# Search over pressure for the target density of Na (bcc)

This search looks for the pressure at which the density of Na (bcc) comes to 1.371 g/cm³, within 0.020 g/cm³, using PBE in Quantum ESPRESSO 7.5. We can run calculations only at 0, 2, 4 and 6 GPa.

The first run, at 2 GPa, gives 1.227 g/cm³. Because pressure raises the density, a result that is too low points to 6 GPa as the next setting. That run gives 1.494 g/cm³.

The last two runs, joined by a straight line, point to roughly 4.2 GPa. At 4 GPa, the nearest available setting, the result is 1.375 g/cm³. That is within the tolerance, which ends the search after three runs.